# Which of the crystals that contain strontium comes closest to a target elastic constant C33?

Which of 16 crystals that contain strontium has an elastic constant C33 of 84 GPa, within 7 GPa? The elastic constant C33 is calculated with MACE-MPA-0 in MACE, one candidate at a time. Before the search, we gather the formation energy of each candidate from earlier calculations into a table.

```
candidate	structure	formation energy (eV/atom)
SrInSn	P6_3/mmc	-0.52
Sr2NbSnO6	P4/mmm	-2.61
SrAl2PbO6	P4/mmm	-2.37
SrMgTe2	P4/mmm	-1.19
SrHfO2	R3m	-2.59
SrSc2B2O7	R32	-3.14
Sr3Zr2RuO9	P4/mmm	-2.86
Sr2TaAlO6	P4/mmm	-3.17
SrZnS2	R-3m	-1.21
Sr4TaNbAl2O12	I4/mmm	-3.11
BaSrZrPbO6	P4_2/mmc	-2.58
SrGe2	I4/mmm	-0.20
SrMgCuAs2	P3m1	-0.66
Sr3TiO5	I4/mcm	-3.08
Sr2TiRuO6	I4/m	-2.62
SrSc2PbO6	P4/mmm	-2.53
```

For crystals that contain strontium, earlier results suggest that the elastic constant C33 tends to be lower when the formation energy is higher. We let this guide the search. The first candidate is SrHfO2, and its elastic constant C33 comes out as 142 GPa. This is too high, so we turn to a crystal with a higher formation energy: SrZnS2, with −1.21 eV/atom. It gives 106 GPa. From a straight line through the last two results we estimate a formation energy of −0.37 eV/atom. The nearest candidate left is SrInSn, with −0.52 eV/atom, giving 44 GPa. The linear estimate from the last two results is a formation energy of about −0.97 eV/atom. We take SrMgTe2, whose formation energy of −1.19 eV/atom is nearest, and obtain 80 GPa. We have found the crystal we were looking for, which ends the search.